To find which of 13 crystals of two elements had a minimum direct gap of 3.8 eV (tolerance 0.2 eV), I calculated the minimum direct gap candidate by candidate using GPAW with SCAN. I used structures that had been relaxed beforehand with PBE. The table below gives the known mean atomic mass of each candidate.

| candidate | mean atomic mass (u) |
|---|---|
| WO3 (P4/nmm) | 57.96 |
| SiO2 (I4_1/amd) | 20.03 |
| GeO2 (P3_121) | 34.88 |
| BP (zinc blende) | 20.89 |
| SnO2 (rutile) | 50.24 |
| TiO2 (I4_1/amd) | 26.62 |
| AlP (R-3m) | 28.98 |
| SiO2 (Fd-3m) | 20.03 |
| Si3Ge (P3m1) | 39.22 |
| Sn3N4 (Fd-3m) | 58.88 |
| HfSe2 (P4_2/nmc) | 112.14 |
| HfO2 (P4_2/nmc) | 70.16 |
| Si3Sn (P3m1) | 50.74 |

Among crystals of two elements, earlier results showed mean atomic mass and minimum direct gap mostly moving in opposite directions: a higher mean atomic mass usually meant a smaller minimum direct gap. This guided the choice.

My first pick was TiO2, with a result of 2.9 eV.

The result was below the target, so the next candidate needed a lower mean atomic mass. I chose SiO2 (Fd-3m) (20.03 u), which gave 6.0 eV.

The last two points, on a straight line, pointed to a mean atomic mass of about 24.71 u. Among the remaining crystals, BP with 20.89 u was closest. It gave 3.8 eV.

That was within the tolerance of the target, so this crystal was the one I was looking for.